## On the biaxial strain in the (001) plane required for a given density of CoPt3Ge4 (Pm)

For CoPt3Ge4 (Pm), the biaxial strain in the (001) plane is sought at which the density equals 11.871 g/cm³ within a tolerance of 0.010 g/cm³. The calculations are done with PBE in CP2K 2026.2. Calculations can be carried out only at the following settings: 0, +0.75, +1.5 and +2.25 %.

Starting at +1.5 %, the calculation gives 11.952 g/cm³. It is known that stretching a crystal usually lowers its density. As the value so far is too high, the next setting lies on the side this indicates, and the run at +2.25 % gives 11.868 g/cm³. The target is thus met within the tolerance, and the search concludes after two runs. By interpolation between the runs, a value of exactly 11.871 g/cm³ corresponds to about +2.223 %.